Which thickness of a film with (010) faces gives AlIn2N3 (Imm2) the wanted mean nearest-neighbour distance

Here I determine the thickness of a film with (010) faces at which AlIn2N3 (Imm2) reaches a mean nearest-neighbour distance of 1.9723 Å, within 0.0005 Å, by calculation with PBEsol in VASP 6.6.1. The settings available to me are 5.1, 10.2, 15.2 and 20.3 Å, and nothing in between.

Starting at 10.2 Å, I get 1.9662 Å. The result falls short of the target. I do not yet know the direction, so I try 5.1 Å next, giving 1.9646 Å. That moved away from the target. I turn back and run at 20.3 Å, which gives 1.9745 Å. Between 10.2 Å and 20.3 Å the result passes the target, so my next run is at 15.2 Å. It yields 1.9721 Å. With this I have met the target of 1.9723 Å after four runs.